Volume per atom of MoP (WC type) as a function of share of P replaced by C

At what share of P replaced by C does MoP (WC type) have a volume per atom of 10.912 Å³, within 0.300 Å³? Calculations with LDA in SIESTA 5.4.2 answer this. The data cover the settings 0, 33.3, 66.7 and 100 % and no others.

At 66.7 %, the starting point, the result is 11.436 Å³. This is too high. A single run does not show which way to go, so a second run is made at 100 %. It gives 10.050 Å³. The target of 10.912 Å³ lies between the results for the neighbouring settings 66.7 % and 100 %, but neither result is within the tolerance. The closest is 66.7 %, with 11.436 Å³. A straight line between the two results reaches the target at about 79 %.